This search goes through 11 crystals of three elements to find an estimated Vickers hardness of 31 GPa, within 1 GPa. We calculate the estimated Vickers hardness with PET-MAD-S 1.6+D3(BJ) in UPET for one crystal at a time.

The table below lists the mean nearest-neighbour distance of every candidate, taken from earlier calculations.

| candidate | structure | mean nearest-neighbour distance (Å) |
|---|---|---|
| B2PN | P-4m2 | 1.74 |
| GaInAs2 | P-4m2 | 2.51 |
| GaInSb2 | P-4m2 | 2.70 |
| Al4SbAs3 | P-43m | 2.49 |
| Ga3In2N5 | I-4m2 | 2.00 |
| AlGa2N3 | P3m1 | 1.91 |
| GaInP2 | P-4m2 | 2.41 |
| Al4BSb5 | Imm2 | 2.51 |
| GaIn3P4 | P-43m | 2.44 |
| AlGa2As3 | P3m1 | 2.44 |
| AlGa4P5 | R3m | 2.35 |

To choose among the candidates, the search uses what earlier results show for crystals of three elements, namely that a larger mean nearest-neighbour distance mostly comes with a lower estimated Vickers hardness.

The first candidate, AlGa4P5, gives 7 GPa. The result lies below the target. We therefore turn to B2PN, whose mean nearest-neighbour distance of 1.74 Å is smaller, and obtain 31 GPa. The crystal thus fulfils the condition, and the search ends after two runs.